The aim is to find, among 9 crystals of space group Imm2, a crystal with a lattice thermal conductivity at 300 K of 42.31 W/(m K), to within 2.00 W/(m K). Each candidate is calculated in turn with PBEsol in the unnamed code. Earlier calculations supply the following Debye temperatures for the candidates.

| candidate | elastic Debye temperature (K) |
|---|---|
| In3Sb2P | 217.89 |
| AlGaInAs3 | 304.57 |
| GaIn4Sb2P3 | 253.09 |
| MgHg2S3 | 192.05 |
| Al5As4P | 403.59 |
| Ga5AsP4 | 409.50 |
| AuSi2P3 | 375.94 |
| In5Sb2As3 | 217.86 |
| BeHg2S3 | 234.05 |

I rely on a trend from earlier results for crystals of space group Imm2: those whose Debye temperature is higher mostly have a lattice thermal conductivity at 300 K that is higher.

I start with In5Sb2As3, which gives 8.79 W/(m K). That is too low, so I turn to a crystal with a higher Debye temperature: Al5As4P, at 403.59 K. It gives 40.35 W/(m K). The result is close enough to 42.31 W/(m K). I take this crystal as the answer.